This search targets a minimum optical phonon frequency of 86.2 cm⁻¹, within 0.9 cm⁻¹, for Si3Sn (P-4m2), varying the biaxial strain in the (110) plane. All runs use PBEsol in VASP 6.6.1. Calculations are available only at the following settings: -1, 0, +1 and +2 %.

Starting at 0 %, the calculation returns 88.4 cm⁻¹. The result exceeds the target. To establish the direction, a second run is made at +2 %. It gives 95.2 cm⁻¹.

A straight line through the last two runs reaches the target at about -0.6 %. The nearest available setting is -1 %, which gives 83.8 cm⁻¹. The target of 86.2 cm⁻¹ falls between the results for -1 % and 0 %, which are neighbouring settings. Both results miss it by more than the tolerance. The nearest is 0 %, which gives 88.4 cm⁻¹. On a straight line between the two, the target corresponds to roughly -0.5 %.